### Finding the biaxial strain in its plane that gives MoO3 (single layer) the wanted ionisation energy

At which biaxial strain in its plane does the ionisation energy of MoO3 (single layer) reach 8.653 eV, within 0.009 eV? We answer this with PBEsol calculations in Quantum ESPRESSO 7.5. Only 0, +0.75, +1.5 and +3 % are available as settings for the runs.

Starting at 0 %, we obtain 8.470 eV. Our first run sits at an extreme setting, and its value comes out too low. Only settings on one side remain, so we try +1.5 % next, which gives 8.560 eV. From the last two runs, a linear estimate gives about +3.05 %. The nearest setting we can use is +3 %, and it gives 8.647 eV. That is within the tolerance, so no further runs are needed.